### Selecting crystals that contain magnesium by their longitudinal speed of sound: a worked example

Among 8 crystals that contain magnesium, we look for a longitudinal speed of sound of 4.985 km/s with a tolerance of 0.070 km/s. The longitudinal speed of sound of each candidate is calculated with PBEsol in VASP, one at a time. From earlier calculations, the mean nearest-neighbour distance of every candidate is already known:

| candidate | structure | mean nearest-neighbour distance (Å) |
|---|---|---|
| BaMgC2O6 | R-3m | 1.5294 |
| Mg2Zn3SeS4 | R3m | 2.3621 |
| MgSiO3 | R-3c | 1.6914 |
| Mg2CdTe2Se | P3m1 | 2.6866 |
| Mg3Se2S | P3m1 | 2.5052 |
| MgZnSn | half-Heusler | 2.7535 |
| MgAgF3 | cubic perovskite | 2.1157 |
| Mg2SiSe4 | spinel | 2.4203 |

Among crystals that contain magnesium, a larger mean nearest-neighbour distance mostly goes with a lower longitudinal speed of sound, as earlier results show. We use this to choose among the candidates. The first calculation is for BaMgC2O6 and gives 5.703 km/s. The value exceeds the target, so a crystal with a larger mean nearest-neighbour distance comes next. For MgAgF3, with 2.1157 Å, the result is 5.229 km/s. From the last two results, a straight line points to a mean nearest-neighbour distance near 2.4175 Å. Mg2SiSe4 is nearest among those left, with 2.4203 Å, and gives 4.948 km/s. The result lies within the tolerance around the target, which makes this crystal the answer to the search.